For Ti3NbO8 (C2/m) I wanted the share of Ti replaced by Hf at which the volume per atom reaches 12.7 Å³, within 0.1 Å³. I searched for it with PBE calculations in SIESTA 5.4.2. Runs can be done at 0, 33.3, 66.7 and 100 % and at no other setting.

My first run was at 0 %. It gave 11.0 Å³. Starting from the extreme setting gave a result below the target, so there was only one direction left to go. I moved to 33.3 %, and the result was 11.6 Å³. Following a straight line through the last two runs leads to about 94 %. The nearest available setting, 100 %, gave 12.6 Å³. Since this lies within the tolerance, no further runs were needed. The search took three runs in total.

Here is the complete list of runs, in the sequence in which I made them:

| share replaced (%) | volume per atom (Å³) |
|---|---|
| 0 | 11.0 |
| 33.3 | 11.6 |
| 100 | 12.6 |